## Picking a crystal by its band gap: a look at crystals of space group C2/m

Which of 13 crystals of space group C2/m has a band gap of 2.4 eV, within 0.2 eV? To find out, we calculate the band gap with r2SCAN in the unnamed plane-wave code, one candidate at a time. The mean atomic mass of every candidate is already known:

\begin{tabular}{lr}
\hline
candidate & mean atomic mass (u) \\
\hline
NbCl5 & 45 \\
CuCl2 & 45 \\
TaSb2 & 141 \\
N & 14 \\
MgO & 20 \\
BiBr3 & 112 \\
TaBr5 & 97 \\
K2MoO4 & 34 \\
TiO2 & 27 \\
InSe & 97 \\
Te & 128 \\
Ga2O3 & 37 \\
MoTe2 & 117 \\
\hline
\end{tabular}

Past results for crystals of space group C2/m point the way, since a higher mean atomic mass in these crystals has mostly come with a smaller band gap. We start with Ga2O3, which comes out at 3.0 eV. The value lies above the target. A crystal with a higher mean atomic mass should help, so NbCl5 (45 u) is next, giving 2.5 eV. This is the crystal we were looking for.